Target: a volume per atom of 16.14 Å³, within 0.20 Å³, among 9 crystals of space group Pm-3. Each candidate is calculated with PBE in VASP 6.6.1, one after the other.

Already known for every candidate is the mean atomic mass, listed here:

\begin{tabular}{lr}
\hline
candidate & mean atomic mass (u) \\
\hline
Nb6HgSn & 110 \\
CoIrW6 & 169 \\
InMo6As & 96 \\
Nb6InSn & 99 \\
GaMo6P & 85 \\
V6CoNi & 53 \\
Ta6AlPt & 163 \\
GaMo6As & 90 \\
Ta6SnPb & 176 \\
\hline
\end{tabular}

The choice of candidate follows a trend from earlier results for crystals of space group Pm-3: where the mean atomic mass is higher, the volume per atom is mostly larger as well.

For GaMo6As, the first candidate, the result is 15.25 Å³.

Since the value is below the target, a crystal with a higher mean atomic mass is chosen next. This is Nb6HgSn, at 110 u, and it gives 18.68 Å³.

The last two results define a straight line that meets the target at a mean atomic mass of about 95 u. The nearest remaining candidate, InMo6As at 96 u, yields 16.00 Å³.

The result is close enough to the target, and the search stops at this crystal.